Among 15 crystals that contain indium, we searched for one with a minimum direct gap of 1.744 eV, within 0.100 eV, calculating the minimum direct gap with LDA (VWN) in FLEUR for one candidate at a time. Structural relaxation had been performed beforehand with PBEsol. The previously known mean atomic mass of the candidates is tabulated below.

```
candidate   structure  mean atomic mass (u)
In2O3            Pbcn                 55.53
GaInN2           R-3m                 53.14
LuGa2InO6       P-3m1                 52.52
AlInAsP          P3m1                 61.92
InBr             Cmcm                 97.36
Al2InSb2As      I-4m2                 81.20
InBN2           I-42d                 38.41
ScInN2          I-42d                 46.95
AlGaIn2S6       P-6m2                 51.87
ScGa2InO6          R3                 39.52
Al2InP3         I-4m2                 43.62
ZnIn2S4        spinel                 60.47
AlInO3            R-3                 37.96
Sc3InN4          C2/m                 38.21
In4SeS3            Pm                 79.30
```

The selection relied on a trend observed earlier for crystals that contain indium: where the mean atomic mass was higher, the minimum direct gap was mostly smaller.

First, 2.957 eV was obtained for ScGa2InO6. To lower the result, we selected ZnIn2S4, whose mean atomic mass of 60.47 u was higher, and obtained 1.227 eV. A linear estimate from the last two results indicated a mean atomic mass of about 54.21 u. The nearest remaining candidate, GaInN2 (53.14 u), yielded 0.491 eV. The value for GaInN2 did not follow the rule of thumb and lay further from the target. The mean atomic mass alone thus did not decide the outcome, and the search proceeded. Since the value fell short of the target, the next candidate was chosen with a lower mean atomic mass. The calculation for Al2InP3 (43.62 u) yielded 1.670 eV. The search among crystals ended here, as this candidate matched the target within the tolerance.